# Finding a crystal with a given maximum zone-centre phonon frequency without LO shift among crystals that contain lutetium

This section identifies which of 13 crystals that contain lutetium has a maximum zone-centre phonon frequency without LO shift of 433 cm⁻¹, within 30 cm⁻¹. We calculated candidates one by one with PBEsol in GPAW 26.7.0. We list below the mean nearest-neighbour distance of each candidate. The values come from earlier calculations.

| candidate | structure | mean nearest-neighbour distance (Å) |
|---|---|---|
| LuYO3 | P3m1 | 2.23 |
| LuHgSn | half-Heusler | 2.94 |
| LuYMgOs | F-43m | 2.99 |
| LuRu2Si2 | I4/mmm | 2.51 |
| LuScAl2O6 | P-6m2 | 2.04 |
| Lu2Zr2O7 | Fd-3m | 2.11 |
| LuAu | CsCl type | 3.01 |
| LuAlNiRe | F-43m | 2.71 |
| LuNiBi | half-Heusler | 2.73 |
| LuNiSb | half-Heusler | 2.67 |
| Li2LuBiS4 | C2/m | 2.68 |
| LuPtSb | half-Heusler | 2.79 |
| Lu3InP | Pm-3m | 2.72 |

Earlier results for crystals that contain lutetium show that those with a larger mean nearest-neighbour distance mostly have a lower maximum zone-centre phonon frequency without LO shift. We used this to guide the choice.

1. The first calculation, for LuYO3, gives 521 cm⁻¹.
2. The value is too high. The next candidate, LuNiSb, has a larger mean nearest-neighbour distance of 2.67 Å and gives 197 cm⁻¹.
3. To raise the result, we chose LuRu2Si2, whose mean nearest-neighbour distance is smaller (2.51 Å). This gives 433 cm⁻¹.

It is therefore the crystal we were looking for. The search took three runs.